# How the biaxial strain in the (001) plane was adjusted to set the density of ZrTiSi2 (Pmn2_1)

Our goal was a density of 4.951 g/cm³, within 0.007 g/cm³, for ZrTiSi2 (Pmn2_1). The question was which biaxial strain in the (001) plane gave this, and we found out by calculation with MACE-MPA-0 in MACE 0.3.16. We could only run calculations at -0.5, 0, +0.5 and +1 %, so we limited the search to these settings.

We began with a run at 0 %, which gave 5.002 g/cm³. At this point the value was too high. We knew that stretching a crystal usually lowers its density, so we chose +0.5 % as the next setting, on the side that this pointed to. It gave 4.967 g/cm³.

We had moved the right way but not far enough. The next run, further on at +1 %, gave 4.931 g/cm³. Neither +0.5 % nor +1 % gave a result within the tolerance, although the target of 4.951 g/cm³ fell between them, and no setting lay between these two. The best we could do was +0.5 %, at 4.967 g/cm³. Drawing a straight line between the two results, we estimated that the target would be reached at about +0.72 %.